The aim is to find the biaxial strain in the (001) plane at which HfW3Mo2N6 (C2/m) reaches a mean nearest-neighbour distance of 2.165 Å, to within 0.001 Å. We use SevenNet-0 calculations, run in SevenNet 0.13.0. The workflow supports runs at -3.6, -2.4, -1.2 and 0 % and at no other settings.

The starting point is 0 %, with a result of 2.171 Å.

With the value too high at this point, the physics helps: stretching a crystal usually moves its atoms apart. Following that, the next setting is −2.4 %, which gave 2.159 Å.

Drawing a straight line through the last two results puts the target at about −1.2 %. We run at −1.2 %, the closest setting available, and get 2.164 Å.

The run at −1.2 % gives 2.164 Å, which meets the target. The search took three runs.